At what share of Fe replaced by Co is the volume per atom of Ti2GaFe3 (P6_3/mmc) equal to 12.987 Å³, within 0.005 Å³? We answer with SevenNet-0 runs in SevenNet. Only the settings 0, 16.7, 66.7, 83.3 and 100 % can be used for runs.

A first run at 66.7 % yields 12.998 Å³. Too high. A single run does not tell the direction, so we try 16.7 % as well and get 13.168 Å³. Moving this way made things worse. A run at 100 %, on the other side, gives 12.950 Å³. A linear estimate gives about 86 %. The nearest setting that can be run is 83.3 %. It gives 12.986 Å³. This matches 12.987 Å³ within the tolerance, which ends the search.